I searched for the biaxial strain in the (0001) plane that gives GaAlN2 (P3m1) a band gap of 2.313 eV, accepting a deviation of 0.006 eV. All runs used PBE with VASP 6.6.1. No settings other than -1, 0, +1 and +2 % can be used for the runs.

At 0 %, the calculation gives 2.287 eV.

That is too low, and a single run does not show which way to go, so the next run was at −1 %. It gave 2.315 eV. With the result inside the tolerance, the search stops at this point.